Screening crystals that contain germanium for a given volume per atom

Which of 12 crystals that contain germanium has a volume per atom of 32.0 Å³, within 0.7 Å³? The volume per atom is calculated for one candidate at a time with r2SCAN+rVV10 in VASP. The candidates and their known mean atomic masses are as follows.

| candidate | mean atomic mass (u) |
|---|---|
| GeSn (rock salt) | 96 |
| GeBi4Te6S (P-3m1) | 142 |
| GeSnTe2 (Cm) | 112 |
| PdGeO3 (C2/m) | 45 |
| Ni3PdSi3Ge (Pm) | 55 |
| PdGeTe3 (C2/m) | 112 |
| HfGeN2 (P4/mmm) | 70 |
| GeICl (Pnma) | 78 |
| InGeSbTe4 (R3m) | 117 |
| WGe2 (I4/mmm) | 110 |
| ZrSi4Ge2C3 (R3m) | 38 |
| Ge3Sn (P3m1) | 84 |

Earlier results for crystals that contain germanium show that those with a higher mean atomic mass mostly have a larger volume per atom. This guides the choice among the candidates. First comes PdGeO3, whose volume per atom is 12.0 Å³. This is too low, so a crystal with a higher mean atomic mass is next: InGeSbTe4, with 117 u. It gives 30.4 Å³. To raise the result, we choose GeBi4Te6S, whose mean atomic mass of 142 u is higher. The calculation gives 32.3 Å³. This result lies within the tolerance, which identifies the crystal being searched for.